## Reaching a wanted minimum direct gap in MoSeS (P-3m1): a scan of the biaxial strain in the (0001) plane

Using HSE06 in PySCF 2.15.1, we search for the biaxial strain in the (0001) plane that gives MoSeS (P-3m1) a minimum direct gap of 1.91 eV, within 0.02 eV. All structures used here had first been relaxed with PBE+D3(BJ). The choice is limited to 0, +1.2, +2.4 and +3.6 %, because runs were possible only at these settings.

The search begins at 0 %, and the result there is 2.17 eV. With the first run at the limit of the range and its value too high, only the settings on the far side were left to try. +2.4 % came next and gave 1.90 eV. The result lies close enough to 1.91 eV to count as a match, and the search stopped here.